We want to find the biaxial strain in the (001) plane at which WMo2TeO12 (I4mm) has a band gap of 0.990 eV, give or take 0.050 eV. To find it, we run PBE calculations in Quantum ESPRESSO. The available settings are limited to 0, +1, +2 and +3 %.

The first run, at 0 %, gives 1.114 eV. The value from the first run, made at one end of the range of settings, is too high. The remaining candidates all lie on one side of it. Taking +1 % next, we get 0.888 eV. Between the neighbouring settings 0 % and +1 %, the results bracket the target of 0.990 eV, but neither lies within the tolerance. So no available setting works here. The nearest is +1 %, giving 0.888 eV, and a straight line between the two results suggests the target would be met at about +0.5 %.